Search over strain along [001] under uniaxial stress for a specified band gap of HfTiO4 (Pc)

The aim is to establish, by HSE06 calculations in VASP 6.6.1, the strain along [001] under uniaxial stress at which the band gap of HfTiO4 (Pc) equals 4.886 eV to within 0.006 eV. Before these calculations, all structures had been relaxed using r2SCAN. The settings that can be calculated are -1.5, -0.75, 0, +0.75 and +1.5 %. Values in between cannot be run.

A first calculation at 0 % yields 4.831 eV. The result falls short of the target, but one run cannot show the trend. A second run at -1.5 % gives 4.888 eV. The value falls within tolerance, which concludes the search after two runs.